In this part I wanted to find out at which pressure the lattice parameter c of AgAu4Pd (P-6m2) reaches 5.4817 Å, within 0.0060 Å. To answer this I ran calculations with PBEsol in SIESTA 5.4.2. The settings available to me were 0, 3, 6, 9 and 12 GPa, and no others.

The first calculation was at 0 GPa, and the result was 5.5210 Å.

Because pressure usually shortens the lattice parameters, and my value was too high, I tried 3 GPa next and obtained 5.4847 Å. Because this result is within the tolerance of the target, I did not need any further runs.